For CdS (wurtzite), the uniaxial stress depends on the strain along [11-20] under uniaxial stress. This search finds the strain along [11-20] under uniaxial stress that gives a uniaxial stress of −0.95 GPa, within 0.10 GPa. The calculations are done with PBEsol in VASP. Runs are possible only at the following settings: -2, -1, +1 and +2 %.

The search starts at −1 %. The result is −0.50 GPa. The value so far is too high. Since more stretching needs more tensile stress, the next setting is taken from the side this points to. That setting is −2 %. It gives −1.00 GPa. This value lies within the tolerance. The search is complete after two runs.